At which share of Si replaced by Ga does the lattice parameter c of CaSi (Cmcm) come to 3.995 Å? The tolerance is 0.004 Å. Runs are done with MACE-MPA-0 in MACE. Calculations can be done for 0, 6.25, 12.5 and 25 % and for no other settings.

The first run is at 6.25 %. It gives 3.929 Å. This is too low. One run does not show which way to go, so a second run is made at 25 %. It gives 3.997 Å.

The target was 3.995 Å. This result is within the tolerance. No further runs are needed. By interpolation, the setting for exactly 3.995 Å is about 24.45 %.